### Choice of biaxial strain in the (0001) plane for a target minimum direct gap in WO3 (P6/mmm)

The question is which biaxial strain in the (0001) plane gives WO3 (P6/mmm) a minimum direct gap of 1.197 eV, allowing a deviation of 0.005 eV. I answer it with SIESTA 5.4.2, at the LDA level. Only the settings 0, +0.5, +1 and +1.5 % are open to calculation.

At +1.5 % the result is 1.161 eV. I began at an extreme setting, and the value came out too low. That leaves the settings on a single side, and of these I take +0.5 % next. The result is 1.230 eV. A linear estimate from the last two runs puts the target near +0.98 %. I run at +1 %, the closest available setting, and get 1.196 eV. This is within the tolerance, so I stop here.

All runs mentioned above appear in the following table in the order of their making.

```
strain (%),minimum direct gap (eV)
1.5,1.161
0.5,1.230
1,1.196
```